For Al3Cu2Rh (Fmm2), the pressure giving a volume per atom of 13.55 Å³ (within 0.05 Å³) is determined by a series of PBEsol runs in GPAW. Calculations are available for 0, 2.5, 5 and 10 GPa only.

A first run at 0 GPa gives 13.85 Å³.

The result is too high, and pressure lowers the volume per atom. The next setting is therefore 2.5 GPa, for which 13.58 Å³ is obtained.

The target is thus met within the tolerance after two runs.